This search looks for the pressure at which the lattice parameter a of Al3Cu2Ru5 (P2/m) comes to 6.5349 Å, to within 0.0090 Å. PW91 calculations, run in SIESTA 5.4.2. Only 0, 5, 10, 15 and 20 GPa are open for calculation.

At 20 GPa the result is 6.4982 Å. Current result: too low. Because pressure usually shortens the lattice parameters, 15 GPa is the setting to try next. The run gives 6.5370 Å. Close enough to the target of 6.5349 Å. Search finished.